We want the share of Ni replaced by Pt that brings the lattice parameter a of GaNi6Si (P4/mmm) to 3.5105 Å, to within 0.0030 Å. Calculations with PBEsol in VASP are used to find it. In this workflow the setting can take the values 0, 4.17, 8.33 and 16.67 % and nothing in between.

The first run, at 16.67 %, gives 3.5646 Å. The first run used the setting at one end of the available range, and its result was too high. That leaves only the settings on one side, so the workflow moves on to 8.33 %, which gives 3.5343 Å. A straight line through the last two runs reaches the target at about 1.8 %. The nearest setting available is 0 %, which gives 3.4957 Å. From a straight line through the last two points, the target should lie near 3.2 %. The nearest setting we can use is 4.17 %, and it gives 3.5114 Å. With that, the target is reached within the tolerance and the workflow stops.